# Which of the films that contain silicon meets a target work function?

This study searches 9 films that contain silicon for a work function of 4.19 eV within 0.03 eV. Each candidate is evaluated in turn with PBEsol as implemented in GPAW. The mean nearest-neighbour distance of each candidate, known from earlier calculations, is listed below.

```
candidate,crystal structure,film,mean nearest-neighbour distance (Å)
Ti2Si3Ge(100),C2,4.2 Å,2.468
TaWSi4(100),C2/m,16.0 Å,2.589
Pt2SiGe(010),P2_1/m,5.5 Å,2.409
ZrTiSi4(001),P2/c,8.5 Å,2.520
HfTa2Si6(001),C222,13.3 Å,2.581
Si4GeC(11-20),P3m1,5.5 Å,2.109
Ti2SiGe(010),P-6m2,3.5 Å,2.481
ZrTiSi2(100),–,"7 Å, Zr at the surface",2.659
TiSi2(001),Fddd,4.3 Å,2.477
```

The choice of candidates is guided by the observation, from earlier results for films that contain silicon, that a larger mean nearest-neighbour distance tends to coincide with a smaller work function.

The search starts with Pt2SiGe(010), yielding 4.82 eV. The result is above the target, so ZrTiSi2(100), with a larger mean nearest-neighbour distance of 2.659 Å, is calculated next and gives 3.60 eV. A linear estimate from the last two results suggests that the target corresponds to a mean nearest-neighbour distance near 2.538 Å. The nearest remaining candidate is ZrTiSi4(001), with 2.520 Å, which yields 4.06 eV. A linear estimate based on the two latest results gives a mean nearest-neighbour distance of about 2.481 Å. The closest remaining crystal, Ti2SiGe(010) (2.481 Å), yields 4.47 eV. On the basis of the results obtained and the rule guiding the search, the sought crystal is expected to have a mean nearest-neighbour distance between 2.481 Å and 2.520 Å. None of the remaining untested candidates falls within this interval, and the search therefore ends without a match after four runs. The closest result was obtained for ZrTiSi4(001), at 4.06 eV.